The pressure of ZrO2 (P4_2/nmc) depends on the biaxial strain in the plane normal to [001]. The setting at which it reaches -6.5 GPa, within 1.0 GPa, is located here by calculations with PBE in the unnamed code. Only the settings -4.02, -1.39, -0.68, +0.38, +1.95 and +3.48 % are accessible to calculation.

At +0.38 %, the starting point, the result is -1.3 GPa. The next run uses +1.95 % and gives -6.4 GPa. This setting was chosen because the value so far was too high, and stretching a crystal lowers the pressure in it. This value lies within the tolerance, so no further runs are needed.